The question considered here is which biaxial strain in the (0001) plane gives VMo3Se4S4 (P3m1) a volume per atom of 18.497 Å³, to within 0.020 Å³. It is answered with PBE+D3(BJ) calculations carried out in VASP. The set of settings at which calculations were possible is limited to -0.5, 0, +0.5 and +1 %.

A first run is made at 0 %, giving 18.337 Å³. The search has so far produced a value that is too low. As stretching a crystal usually gives it more volume, the next run is made at +1 %, which returns 18.635 Å³. The last two results, joined by a straight line, indicate a setting of about +0.54 %. The next run uses the closest available value, +0.5 %, and gives 18.486 Å³. With this result inside the tolerance, the search is complete after three runs.